## Search over strain along [001] under uniaxial stress for a wanted band gap of Mg3ZnO4 (P4/mmm)

For Mg3ZnO4 (P4/mmm), the strain along [001] under uniaxial stress was sought at which the band gap equals 2.88 eV, within 0.02 eV. The answer was obtained from PBE calculations in FLEUR. The crystal structures had been relaxed with LDA before these calculations were made. Calculations are restricted to the settings -4.5, -3, -1.5 and 0 %, and no others can be run.

A value of 2.99 eV was obtained from the first run, at −1.5 %. Too high a value was obtained, and one run does not show which way to go. A second run at −3 % gave 3.11 eV. A linear estimate from the last two runs puts the target at about −0.1 %, so the nearest setting available, 0 %, was used next. It gave 2.87 eV. With this result the target of 2.88 eV is reached within the tolerance, and the search was ended after three runs.